## Finding the wanted band gap among crystals that contain gold

Which of 10 crystals that contain gold has a band gap of 0.91 eV, within 0.06 eV? We calculate the band gap for one candidate at a time with PBEsol+D3 in GPAW 26.7.0. The geometries used here come from earlier relaxations with PBE. The following table gives the known mean atomic mass for each candidate.

```
candidate             mean atomic mass (u)
Cu5AuCl6 (R3)                           61
LiAuTe (Fddd)                          111
Cu2AuAsS4 (P-42m)                       66
AuI (wurtzite)                         162
Au2AsPO8 (C2)                           52
Cu2AuAsTe4 (P-42m)                     114
InAuSeS (I2_12_12_1)                   106
Cu3AuSn4 (P2/m)                        108
Li5AuCl6 (R3)                           37
Ag5AuCl6 (R3)                           79
```

For crystals that contain gold, earlier results link a higher mean atomic mass to a smaller band gap in most cases. The choice of candidates follows this rule.

The search begins with Cu3AuSn4, which gives 0.00 eV.

We need a higher value and therefore a lower mean atomic mass. The next candidate, Ag5AuCl6 (79 u), yields 0.89 eV.

This crystal is the one that was looked for, and the search ends.